For Y2O3 (Pbcn), we searched for the share of O replaced by S that brings the formation energy to -2.364 eV/atom, allowing a deviation of 0.070 eV/atom, using PBEsol as implemented in the unnamed code. Runs are available at 0, 16.7, 50, 83.3 and 100 % and at no other settings.

Our first calculation was done at 16.7 %. It yields -3.285 eV/atom. The result is below the target, but from one run the direction to take is unclear. A run at 0 % gives -3.591 eV/atom. This was a step in the wrong direction. Going to the other side instead, at 83.3 %, gives -2.319 eV/atom. With -2.319 eV/atom at 83.3 %, the target of -2.364 eV/atom is met. The search took three runs.

We list the complete sequence of runs below, from first to last.

```json
[
  {"share replaced (%)": 16.7, "formation energy (eV/atom)": -3.285},
  {"share replaced (%)": 0, "formation energy (eV/atom)": -3.591},
  {"share replaced (%)": 83.3, "formation energy (eV/atom)": -2.319}
]
```